# Choosing the strain along [1-100] under uniaxial stress for a desired volume per atom in CuAuSn2 (P-3m1)

Using PBE as run in CP2K 2026.2, calculations are performed for CuAuSn2 (P-3m1) at several values of the strain along [1-100] under uniaxial stress until its volume per atom lies within 0.01 Å³ of 21.73 Å³. Only the settings -1.5, -0.75, 0, +0.75 and +1.5 % are available for the runs.

As a starting point, a run at 0 % yields 21.79 Å³. So far the value is too high. Since stretching a crystal usually gives it more volume, the next setting should lie on the side that corrects this, and -1.5 % was chosen. It gave 21.73 Å³. This is close enough to the target to end the search, which took two runs in total.